At which biaxial strain in the (100) plane does the density of Sn4Se3S5 (Cm) come to 5.127 g/cm³, to within 0.010 g/cm³? This is answered here by PBEsol calculations using VASP. The available settings are restricted to -4.5, -3, -1.5 and 0 %.

The first run, at 0 %, gives 4.951 g/cm³. A value that is too low has been obtained up to this point. Given that stretching a crystal usually lowers its density, the next run is made at -1.5 %. The result is 5.038 g/cm³. A linear estimate from the last two results places the target near -3.0 %. The closest setting available is -3 %, which yields 5.133 g/cm³. The target of 5.127 g/cm³ is thus reached within the tolerance, and the search ends here.